We search 10 crystals that contain chlorine for one with a minimum direct gap of 3.69 eV, within 0.20 eV, computing candidates one by one with PBE in SIESTA 5.4.2. The structures had been relaxed beforehand with PBEsol. The candidates and their known mean atomic masses are as follows.

\begin{tabular}{lr}
\hline
candidate & mean atomic mass (u) \\
\hline
Rb2SeI3Cl3 (R3m) & 81.88 \\
InCl2 (Pnna) & 61.91 \\
Sc2CuAgCl8 (P-4) & 45.41 \\
CsKInAgCl6 (P4\_2/mmc) & 60.74 \\
LaClO (P4/nmm) & 63.45 \\
NaLiB2Cl8 (Amm2) & 27.93 \\
CsKGaAgCl6 (P4\_2/mmc) & 56.23 \\
NaLi2Sc3N3Cl3 (Cm) & 26.68 \\
GaCl2 (Pnna) & 46.87 \\
Na6ICl5 (Cmmm) & 36.84 \\
\hline
\end{tabular}

Guiding the search is a trend seen earlier in crystals that contain chlorine, whose members with a higher mean atomic mass mostly show a smaller minimum direct gap.

For Na6ICl5, the first candidate, the result is 4.73 eV.

The value lies above the target. Next is GaCl2, whose mean atomic mass of 46.87 u is higher, and it gives 3.56 eV.

This crystal is the one sought, so the search ends after two runs.